This section determines, by PET-OMat-S calculations in UPET 0.3.1, the pressure that brings the volume per atom of CaCO3 (Ama2) to 10.9 Å³ within 0.1 Å³. Runs can be performed at 0, 2.5, 5 and 10 GPa, and at no other setting.

The search begins at 0 GPa, where the value obtained is 12.8 Å³.

The current result is too high, and pressure lowers the volume per atom. The search therefore moves to 2.5 GPa. Result: 12.3 Å³.

The linear estimate based on the last two runs is 9.5 GPa. At 10 GPa, the nearest setting available, the result is 10.9 Å³.

The tolerance is met, and no further runs are needed. The search took three runs.